The question was which of 9 crystals of space group Cm has an effective hole mass of 0.31 mₑ, within 0.01 mₑ. I calculated the effective hole mass one candidate at a time with GLLB-SC in GPAW 26.7.0. For the geometries, I used structures relaxed with PBE. I have listed the minimum direct gap for every candidate below, as known from earlier calculations.

```
candidate,minimum direct gap (eV)
Zn3Be3Se2S4,4.479
MgBeCd2Te4,2.269
Zn5Te3Se2,1.534
Ga2B3As2N3,1.227
Ga4B3P7,1.255
Mg2CdHgTe4,1.791
AlGa7N8,3.294
Mg3Hg3Se5S,1.062
Cd6Te3Se2S,0.905
```

To choose, I relied on what earlier results show for crystals of space group Cm: where the minimum direct gap is larger, the effective hole mass is mostly larger too.

1. I started with AlGa7N8, which gave 0.50 mₑ.
2. Too high, so I picked Cd6Te3Se2S, whose minimum direct gap of 0.905 eV is smaller. Its result was 0.24 mₑ.
3. Going by a straight line through the last two results, a minimum direct gap of about 1.548 eV should hit the target. That made Zn5Te3Se2, with 1.534 eV, the next choice, and it gave 0.22 mₑ.
4. With Zn5Te3Se2, the value went the wrong way despite the rule of thumb. The minimum direct gap evidently isn't the whole story. To bring the value up, I chose MgBeCd2Te4, with a larger minimum direct gap of 2.269 eV, and it gave 0.32 mₑ.

This one fits, and the search ended after four runs.